### Which of the crystals of four elements has the wanted minimum direct gap?

Which of 14 crystals of four elements has a minimum direct gap of 0.8 eV, within 0.1 eV? We calculate the minimum direct gap with HSE06 in VASP 6.6.1, one candidate at a time. From earlier calculations we already know the volume per atom of every candidate, as the following table shows.

```
candidate,volume per atom (Å³)
Ca8Bi3SbO2 (Amm2),26.4
ScTaSn2O6 (Fm-3m),13.3
LaScAu2O4 (C2/m),16.5
CuSiAsS (R3m),19.2
Al2CuAgO4 (P-6m2),10.5
Li2Ga2TeO3 (C2),17.3
Al2CuAgTe4 (P1),29.3
ZnHg2PbSe4 (R3m),30.0
ZnAl4As4S (R3m),22.3
LiMg2AlSe4 (I-42m),24.8
Ba2TaAlO6 (Fm-3m),12.6
Ba4BiPO (I4mm),34.9
HfCd4SiO8 (P2/m),12.0
Cu2HgSiSe4 (I-42m),22.8
```

We can use a trend from earlier results for crystals of four elements: those with a larger volume per atom mostly show a smaller minimum direct gap.

We start with Ca8Bi3SbO2, which gives 1.8 eV. The value is too high. ZnHg2PbSe4, whose volume per atom is larger at 30.0 Å³, comes next and gives 0.9 eV. With this result inside the tolerance, the search stops here, after two runs.